**Finding the pressure that gives CaMgSO (R3m) a chosen density**

This search uses PBEsol in VASP to find the pressure at which CaMgSO (R3m) reaches a density of 3.25 g/cm³ within 0.01 g/cm³. The calculations can only be run at the following settings: 0, 2.5, 5 and 7.5 GPa.

We begin at 5 GPa and obtain 3.18 g/cm³.

The result so far is too low. Since pressure raises the density, the next setting should lie on the side that corrects this, so we ran 7.5 GPa, which gave 3.25 g/cm³.

The value is within the tolerance, which completes the search after two runs.